**Searching crystals of space group P3m1 for a wanted elastic constant C12**

Among 8 crystals of space group P3m1, we look for one that reaches an elastic constant C12 of 32.4 GPa, within 5.0 GPa, calculating each candidate with SevenNet-l3i5 in SevenNet.

The following table collects the mean nearest-neighbour distance of the candidates, as earlier calculations give it.

```json
[
  {"candidate": "Mg4SiSnO8", "mean nearest-neighbour distance (Å)": 1.878},
  {"candidate": "HgPbSe2", "mean nearest-neighbour distance (Å)": 2.789},
  {"candidate": "Si5SnC6", "mean nearest-neighbour distance (Å)": 1.911},
  {"candidate": "Ti2NbP2C", "mean nearest-neighbour distance (Å)": 2.341},
  {"candidate": "VMoN2", "mean nearest-neighbour distance (Å)": 2.106},
  {"candidate": "MgZnTe2", "mean nearest-neighbour distance (Å)": 2.734},
  {"candidate": "Al6As5P", "mean nearest-neighbour distance (Å)": 2.451},
  {"candidate": "InB3N4", "mean nearest-neighbour distance (Å)": 1.624}
]
```

The choice follows a trend from earlier results for crystals of space group P3m1: those with a larger mean nearest-neighbour distance mostly have a lower elastic constant C12.

The search starts with Mg4SiSnO8, whose elastic constant C12 comes out as 80.4 GPa. The result lies above the target. We therefore turn to VMoN2, whose mean nearest-neighbour distance of 2.106 Å is larger, and obtain 205.9 GPa. Here the rule of thumb fails: VMoN2 moves away from the target, which shows that the mean nearest-neighbour distance is only part of the picture. Since the value is too high, we choose HgPbSe2, with a larger mean nearest-neighbour distance of 2.789 Å. The calculation gives 24.3 GPa. A linear estimate from the last two results points to a mean nearest-neighbour distance near 2.759 Å. The closest remaining candidate is MgZnTe2 (2.734 Å), which yields 30.0 GPa. This crystal is therefore the one the search looks for.